## Finding the biaxial strain in the plane normal to [001] that gives InAs (zinc blende) a chosen shortest interatomic distance

At what biaxial strain in the plane normal to [001] does InAs (zinc blende) reach a shortest interatomic distance of 2.618 Å, to within 0.001 Å? Calculations with PBEsol in the unnamed plane-wave code answer this. The runs are restricted to -3, -2.5, -2, -1.5, -1, -0.5, 0 and +0.5 %. No other settings can be used.

At 0 %, the first value obtained is 2.636 Å. So far the result is too high, and we know that stretching a crystal usually moves its atoms apart. That points to -1 % as the next setting. It gives 2.628 Å. The result moved towards the target without reaching it, so -2 %, further along, is next. It yields 2.621 Å. A linear estimate from the last two runs gives about -2.43 %. The nearest setting we can use is -2.5 %, and it yields 2.617 Å. The result lies within the tolerance, which ends the search after four runs.